Screening crystals of four elements by effective electron mass

Problem: which of 10 crystals of four elements has an effective electron mass of 0.34 mₑ, within 0.02 mₑ? The effective electron mass is calculated with PBE in VASP 6.6.1, one candidate at a time.

For each candidate, earlier calculations provide the band gap:

```
candidate	structure	band gap (eV)
Rb2CdSnI6	P4/m	0.96
B5SbAs2P2	I-4m2	0.36
Cd2SeSO8	C2/m	1.98
Zn3Cd5SeS7	P3m1	0.67
AlGa2Cu3O6	C2/m	1.12
MgCd2Se2S	Imm2	1.19
Sr2TiSnO6	Amm2	2.39
BaSr7Zn4S12	Pm	2.36
Mg2Zn3Cd2Se7	R3m	0.85
K2Au2I3Br3	Fmm2	0.55
```

Since earlier results for crystals of four elements mostly pair a larger band gap with a larger effective electron mass, this trend directs the search.

Starting with Rb2CdSnI6, the result is 0.48 mₑ. Above the target: a smaller band gap is needed, and B5SbAs2P2, at 0.36 eV, gives 0.35 mₑ. Since this result meets the target within the tolerance, this crystal is the answer.